**Share of Ni replaced by Co and the maximum atomic spin moment of Ni3BrCl5 (Cm)**

For Ni3BrCl5 (Cm), the share of Ni replaced by Co is sought at which the maximum atomic spin moment equals 2.470 μB, with a tolerance of 0.003 μB. The values are obtained from calculations with rev-vdW-DF2 in VASP. Results can be obtained at 0, 33.3, 66.7 and 100 %, and at no other settings.

At 0 %, the first run produces a value of 1.423 μB.

At the limit of the range the value obtained was lower than required. The search therefore moves inward to 66.7 %, for which the calculation gives 2.464 μB.

The direction of the last step was correct, but its size was insufficient, so a run at 100 %, beyond the previous setting, follows. It gives 2.478 μB.

Between the neighbouring settings 66.7 % and 100 % the computed value passes through the target of 2.470 μB, but neither calculation comes within the tolerance. The best available result is that of 66.7 %, at 2.464 μB, while a linear estimate between the two places the target near 81 %.